### Selection of a crystal with a prescribed Young's modulus from crystals that contain tin

The question considered is which of 9 crystals that contain tin reaches a Young's modulus of 59.71 GPa, with a tolerance of 10.00 GPa. The Young's modulus is computed candidate by candidate, with HSE06 in the unnamed code. For reference, the mean nearest-neighbour distances of the candidates, taken from earlier calculations, are as follows.

| candidate | mean nearest-neighbour distance (Å) |
|---|---|
| PdSn2 (fluorite) | 2.7989 |
| RhSn2 (fluorite) | 2.7359 |
| Ge3Sn3N8 (Imm2) | 1.9863 |
| SnO2 (fluorite) | 2.1856 |
| SiGe2Sn3N8 (Cm) | 1.9528 |
| Si3Sn3N8 (Imm2) | 1.8934 |
| Ba2TiSnO6 (Fm-3m) | 2.1619 |
| Si2GeSn3N8 (Cm) | 1.9071 |
| BaSnO3 (cubic perovskite) | 2.2314 |

The search draws on a tendency seen in earlier results for crystals that contain tin, where those with a larger mean nearest-neighbour distance mostly have a lower Young's modulus.

The search starts with SiGe2Sn3N8, which gives 339.32 GPa.

The value is above the target. Next comes a crystal with a larger mean nearest-neighbour distance: PdSn2, at 2.7989 Å. Its result is 66.28 GPa.

The search therefore ends with this crystal, having required two runs in total.